We require the share of Zr replaced by Ti that brings the density of ZrO2 (P4_2/nmc) to 5.18 g/cm³ (tolerance 0.08 g/cm³). Runs were made with GPAW 26.7.0 at the PBE level. Runs are limited to 0, 25, 50, 75 and 100 %, and no intermediate settings are available.

We began at 25 %, which gives 5.54 g/cm³.

The result exceeds the target, but one run cannot show the trend. A second run at 50 % gives 5.14 g/cm³.

The value falls within tolerance, which concludes the search after two runs.